Using PBEsol in the unnamed plane-wave code, we calculate the mean nearest-neighbour distance of 14 crystals that contain indium one by one until one reaches 1.94 Å, within 0.04 Å.

For all candidates the mean atomic mass is known beforehand. The table below gives it.

```
candidate     structure  mean atomic mass (u)
In2Co3Ni3C2       P-4m2                  60.7
In4SbP3             R3m                  84.2
InCuSeS            Pmm2                  72.3
K3In3Bi2          P-6m2                 110.0
AlInO3             R-3c                  38.0
Sc2InCu3O6         C2/m                  40.9
AlGaIn2As2P2         Cm                  67.3
La2InNiSb4        P-4m2                 117.3
InCu2Ag           P-6m2                  87.4
Al4Ga3In             Pm                  54.0
In6SbAs2P3         P31m                  87.8
AlInSe2            Pmmm                  74.9
In2Se3               Cc                  93.3
ZnIn2SiO6        P4/mmm                  41.9
```

To choose among the candidates, we use what earlier results for crystals that contain indium show: a higher mean atomic mass mostly comes with a larger mean nearest-neighbour distance. The first candidate is AlGaIn2As2P2, with a mean nearest-neighbour distance of 2.44 Å. Since the result lies above the target, we turn to a crystal with a lower mean atomic mass. This is Sc2InCu3O6, at 40.9 u, and it gives 1.89 Å. Joining the last two results by a straight line, the target falls at a mean atomic mass of roughly 43.3 u. Among those left, ZnIn2SiO6 with 41.9 u is nearest, and its result is 1.95 Å. This is close enough to 1.94 Å, so this crystal is the answer to the search.